At what biaxial strain in the plane normal to [001] does the band gap of PbI2 (CdI2 type) reach 2.35 eV, to within 0.02 eV? We answer this with r2SCAN+rVV10 calculations in the unnamed code. Calculations are available only at -4.79, -4.7, -4.4, 0, +1.09 and +4.47 %, so the answer has to be one of these settings.

Starting at −4.7 %, we find 2.71 eV. The value is above the target. With only one point we cannot tell the direction, so we try −4.79 % as well, which gives 2.72 eV. Fitting a straight line to the last two runs puts the target at about −1.460 %. We take 0 %, as close as we can get, and find 2.59 eV.

The step helped but was too small, so we continue to +1.09 % and find 2.56 eV. Still short of the target, we push on to +4.47 %, where the result is 2.35 eV. This lies within the tolerance, so 2.35 eV counts as reached after five runs in total.